Search over biaxial strain in the (001) plane for a target volume per atom of PtSn4 (Ccce)

For PtSn4 (Ccce), the biaxial strain in the (001) plane was sought at which the volume per atom equalled 23.584 Å³ to within 0.020 Å³. The volume per atom was calculated with PBEsol using VASP. Only the settings 0, +0.5, +1 and +1.5 % were accessible to the calculations.

The initial setting was 0 %, for which 23.439 Å³ was obtained.

The current value was too low, and because stretching a crystal usually gives it more volume, the search turned to the side this implied. At +1 % the result was 23.728 Å³.

A linear estimate put the target at approximately +0.50 %. The closest setting that could be used was +0.5 %, where the result was 23.578 Å³.

The value was within the tolerance, so the search concluded after three runs.